Searching crystals that contain cadmium for a chosen bulk modulus

We look for a crystal with a bulk modulus of 52 GPa within 1 GPa among 10 crystals that contain cadmium. Each candidate gets its own Stillinger-Weber calculation in LAMMPS. The table below lists the mean nearest-neighbour distance for each candidate, taken from earlier calculations.

| candidate | structure | mean nearest-neighbour distance (Å) |
|---|---|---|
| ZnCdTe2 | P-4m2 | 2.694 |
| ZnCd2Te3 | P3m1 | 2.716 |
| CdHg4Se5 | Imm2 | 2.629 |
| Cd3HgSe2S2 | Pmm2 | 2.566 |
| Zn3Cd4HgTe8 | C2 | 2.697 |
| Cd7Te5SeS | Cm | 2.687 |
| Cd2Hg2SeS3 | Pmm2 | 2.545 |
| Zn4CdSe3S2 | R3m | 2.414 |
| CdHg2S3 | Cmc2_1 | 2.530 |
| ZnCd4S5 | Cm | 2.455 |

For crystals that contain cadmium, earlier results link a larger mean nearest-neighbour distance mostly to a lower bulk modulus. We pick candidates with this in mind.

A first calculation for Zn4CdSe3S2 yields 71 GPa. The value lies above the target, so the next candidate has a larger mean nearest-neighbour distance: Cd7Te5SeS at 2.687 Å, giving 46 GPa. A linear estimate from the last two results suggests a mean nearest-neighbour distance of roughly 2.621 Å. The closest remaining candidate is CdHg4Se5 (2.629 Å), which yields 52 GPa. With this the target 52 GPa is reached, and this crystal is our answer. The search uses three runs.